We have 13 films with (11-20) faces and want one whose surface energy is 1.93 J/m², give or take 0.10 J/m². We calculate the surface energy for one candidate after another with PBE in the unnamed code.

Here is the mean nearest-neighbour distance for each candidate, taken from earlier calculations.

```
candidate	crystal structure	film	mean nearest-neighbour distance (Å)
Si3GeSn2C4(11-20)	P3m1	6.9 Å	1.985
HfTaC2(11-20)	R-3m	6.4 Å	2.119
ZnCdTe2(11-20)	P3m1	4.5 Å	2.666
YNbBe2Si2(11-20)	P-3m1	5.6 Å	2.405
AlGaBAs3(11-20)	P3m1	9.6 Å	2.262
BaSrO2(11-20)	R-3m	7.6 Å	2.404
CoNiPt(11-20)	P3m1	5.3 Å	2.416
Sn4PbTe2S3(11-20)	R3m	4.3 Å	2.746
TiNb3N4(11-20)	P-6m2	7.4 Å	2.107
MgCdTe2(11-20)	R3m	9.3 Å	2.784
NbSiC2(11-20)	P3m1	4.8 Å	1.899
CuInS2(11-20)	P6_3/mmc	3.9 Å	2.259
Al3As2P(11-20)	P3m1	6.0 Å	2.409
```

If we look at earlier results for films with (11-20) faces, a larger mean nearest-neighbour distance mostly comes with a lower surface energy. We choose the next candidate with that in mind.

The first candidate is Sn4PbTe2S3(11-20), which gives 0.11 J/m². The result is below the target, so we go for a smaller mean nearest-neighbour distance. With AlGaBAs3(11-20), at 2.262 Å, we get 0.44 J/m². Since we're below the target, we try NbSiC2(11-20), with its smaller mean nearest-neighbour distance of 1.899 Å. It gives 1.89 J/m². Here we find it: this is the crystal we are after.